# Biaxial strain in the (001) plane as a control on the mean nearest-neighbour distance of ScAlO3 (C2/m)

The question here concerns ScAlO3 (C2/m): for what biaxial strain in the (001) plane is its mean nearest-neighbour distance equal to 1.8885 Å, within 0.0010 Å? I address it with LDA, as implemented in VASP 6.6.1. The available data are limited to the settings -1.5, -0.75, 0, +0.75 and +1.5 %.

At -0.75 %, the starting point, the result is 1.8921 Å. It is known that stretching a crystal usually moves its atoms apart. With the current value too high, this points me towards -1.5 %, where the result is 1.8862 Å. The closest I can get is -1.5 %, which gives 1.8862 Å. The target of 1.8885 Å lies between the results for -1.5 % and -0.75 %, neighbouring settings with no other available setting between them, and neither is within the tolerance. Joining the two results by a straight line, I find the target at about -1.21 %.